This part of the work searches over strain along [110] under uniaxial stress for MgF2 (fluorite) until its minimum direct gap matches 10.68 eV to within 0.01 eV, using G0W0@PBE calculations in VASP 6.6.1. For the geometry, we relied on structures relaxed earlier with PBE. The available settings are -3, -2, -1 and 0 %, and nothing in between can be run.

At 0 %, the starting point, the result is 10.74 eV. A value that is too high from the very end of the range narrows things down to one side. Our next run therefore used -1 %, and it returned 10.71 eV. A linear estimate from the last two runs points to about -2.0 %. The nearest available setting is -2 %, and it gives 10.68 eV. That is within the tolerance, so the search ends here after three runs.